Tuning the mean nearest-neighbour distance of Li2Zn5Pt5 (Cmm2) by means of the biaxial strain in the (001) plane

For Li2Zn5Pt5 (Cmm2), we look for the biaxial strain in the (001) plane giving a mean nearest-neighbour distance of 2.5472 Å, accepting results within 0.0010 Å. The calculations use PBEsol in VASP 6.6.1. The workflow supports runs at the following settings only: -1.5, -1, -0.5 and 0 %.

A first calculation at 0 % returns 2.5538 Å.

At this point the result is too high. It is known that stretching a crystal usually moves its atoms apart, so the search moves to -0.5 %, obtaining 2.5472 Å. As this falls within the tolerance, the search is complete after two runs.